The target is a band gap of 2.241 eV for Sc3Al3Ga5BN12 (P31m), with a tolerance of 0.005 eV. The setting varied is the biaxial strain in the (10-10) plane. Each run uses PBEsol in the unnamed plane-wave code. Runs were possible only at the settings -3, -2, -1 and 0 %.

The first run, at -3 %, gives 2.195 eV. Since the first setting lies at one end of the range, a result that is too low leaves only one side open. The search moves to -2 %. This run gives 2.240 eV. The result is within the tolerance. No further runs are needed.